**Finding the share of Cl replaced by Br that gives RbCl (rock salt) a chosen Debye temperature**

I tried to determine the share of Cl replaced by Br at which RbCl (rock salt) reaches a Debye temperature of 145 K, allowing a deviation of 2 K. All runs were done with PBEsol in VASP 6.6.1. Only 0, 25, 50, 75 and 100 % could be used as settings in my runs.

I started at 0 % and got 174 K. The starting setting was already at the limit of the range, and the value was too high, so only one direction was left to search. The run with 25 % gave 163 K.

A straight line through the last two runs reaches the target at about 66 %. The nearest setting I could use was 75 %, and it gave 145 K. Since this lies within the tolerance, I took it as the final result and stopped.